We searched 10 crystals that contain arsenic for an estimated Vickers hardness of 3.7 GPa (tolerance 0.1 GPa), calculating one candidate after another with PET-OMAD-S in UPET. Earlier calculations give the volume per atom of each candidate:

| candidate | structure | volume per atom (Å³) |
|---|---|---|
| GaAs | Pa-3 | 20.893 |
| Al6Ga4In2As3P9 | P1 | 21.718 |
| In2AsP | I-42d | 26.769 |
| Al2Ga4As3P3 | C2 | 21.448 |
| In4AsP3 | P-4m2 | 26.089 |
| Al4As3N | P-43m | 18.984 |
| GaIn3Sb2AsP | Pmm2 | 29.043 |
| InAs | wurtzite | 28.274 |
| AlIn5As2N4 | Cm | 18.244 |
| GaB3As4 | P-43m | 15.704 |

Earlier results for crystals that contain arsenic suggest that the estimated Vickers hardness is mostly lower where the volume per atom is larger, and the search uses this as a guide.

The first candidate is In2AsP, with an estimated Vickers hardness of 4.3 GPa. The result is above the target, so we moved to InAs, whose volume per atom is larger at 28.274 Å³. It gives 3.7 GPa. That identifies the crystal sought, and no further candidates are needed.